## Adjustment of the share of Ge replaced by Si for a chosen lattice parameter b of KNaGeAs2 (C2)

I searched for the share of Ge replaced by Si at which the calculated lattice parameter b of KNaGeAs2 (C2) equals 12.7233 Å within 0.0030 Å. All runs used PET-OMAD-S in UPET. I could run the calculations only at the following settings: 0, 25, 50, 75 and 100 %.

My first calculation was made at 25 % and gave 12.7344 Å. The result lay above the target, and with only one run the direction was unclear. A run at 75 % gave 12.7084 Å. A straight line through the last two runs reaches the target at about 46 %. The nearest available setting is 50 %, and it gave 12.7244 Å. With this value inside the tolerance, I ended the search, having made three runs.